Among 16 crystals that contain indium, one with a formation energy of -2.73 eV/atom is wanted, to within 0.10 eV/atom. The formation energy is obtained for each candidate in turn with PBEsol, using ABINIT. Each candidate is listed below together with its mean atomic mass, which is already known.

```
candidate      structure  mean atomic mass (u)
AlInO3               R3c                  38.0
LiInO2            P4/mmm                  38.4
InNiSn      half-Heusler                  97.4
ScAlGaInN4          P2/m                  39.1
ScInSi2O7           C2/c                  29.8
GaInSb2             P3m1                 107.0
GaInAsP             P3m1                  72.6
AlInO3              C2/m                  38.0
GaInN2                Cm                  53.1
Al2GaInSb4          P3m1                  90.7
ScInN2            P4/mmm                  46.9
AlGaIn2O6          P-6m2                  42.2
YInO3               P3m1                  50.3
Ga4InN5              I-4                  46.4
ZnIn4CdO8          F-43m                  54.6
GaInCu2O4          P-3m1                  47.0
```

The choice is guided by earlier results for crystals that contain indium: within that group, those with a higher mean atomic mass mostly show a higher formation energy.

The search starts with YInO3, which gives -2.52 eV/atom. Since the result exceeds the target, Ga4InN5 is chosen next for its lower mean atomic mass of 46.4 u. Its value is -0.48 eV/atom. The result for Ga4InN5 moved away from the target, against the rule of thumb, so mean atomic mass is not all that counts. The search continues. Since the result exceeds the target, ScInSi2O7 is chosen next for its lower mean atomic mass of 29.8 u. Its value is -2.78 eV/atom. Being within the tolerance, this crystal satisfies the search, and no further candidates are examined.